### Screening crystals that contain silver for a given value of band gap

The task is to find, among 11 crystals that contain silver, a crystal whose band gap lies within 0.100 eV of 1.452 eV. Candidates are calculated one after the other with G0W0@PBE in VASP. All structures used here had first been relaxed with PBEsol.

The following table lists the candidates and their mean atomic masses, which are already known.

```
candidate              mean atomic mass (u)
KAlAgF5 (Pmmm)                        33.62
AgCNO (R3m)                           37.47
BaAg2Se2 (P-3m1)                     102.20
LiTaNbAgO6 (R3)                       48.47
CuAgBr2 (P-4m2)                       82.81
V2AgHO6 (R3)                          30.68
AlAgS2 (P3m1)                         49.74
AgAu3O2 (R-3m)                       121.80
Li2AgCl3 (Immm)                       38.02
LiAgTe (half-Heusler)                 80.80
LiAgS (half-Heusler)                  48.96
```

Since earlier results for crystals that contain silver show that those with a higher mean atomic mass mostly have a smaller band gap, the mean atomic mass of each candidate offered a guide to where its band gap would lie.

Starting with AlAgS2, the calculation gives 2.825 eV. With the value too high, a candidate with a higher mean atomic mass follows. LiAgTe, whose mean atomic mass is 80.80 u, gives 1.437 eV. The crystal therefore meets the condition, and no further candidates need to be checked.